### Finding the share of Se replaced by S for a target band gap in InSe (single layer)

The workflow varies the share of Se replaced by S for InSe (single layer). It stops when the calculated band gap is within 0.020 eV of 3.058 eV. All runs use PBE0@PBE in GPAW. r2SCAN was used for an earlier relaxation of the crystal structures. The available settings are limited to 0, 25, 50, 75 and 100 %.

At 100 %, the first run gives 3.255 eV.

The first run used the setting at one end of the range, and its value is too high. Only settings on one side of it remain. The next run uses 50 %. It gives 3.055 eV.

The run at 50 % gives 3.055 eV. This meets the target of 3.058 eV. The search took two runs.